Task: find the pressure that brings the volume per atom of GeTe (R3m) to 25.2 Å³. The result may deviate by 0.1 Å³. We compute with SCAN in VASP 6.6.1. The available settings are 0, 1.5, 3, 4.5 and 6 GPa. No others can be used.

First run: at 0 GPa, the value is 26.7 Å³. The value so far is too high. We know that pressure lowers the volume per atom. The next setting is therefore 1.5 GPa. It gives 25.8 Å³. A linear estimate puts the target at about 2.5 GPa. The closest setting we can use is 3 GPa. This yields 25.1 Å³. The result is close enough to 25.2 Å³. No further run is needed.